**Strain along [010] under uniaxial stress required for a given transverse strain in GeS (Pnma)**

Calculations (rev-vdW-DF2, Quantum ESPRESSO 7.5) are used to find at which strain along [010] under uniaxial stress the transverse strain of GeS (Pnma) equals 0.533 %, to within 0.100 %. Calculations can be carried out at -2, -1, +1 and +2 % and at no other settings.

Starting at −2 %, a value of 1.134 % is found. The value so far is too high. Since a crystal that is stretched in one direction usually shrinks across it, the next setting was taken on the side this indicates: −1 %, which gave 0.590 %. The value is within the tolerance, and the search was stopped here, after two runs.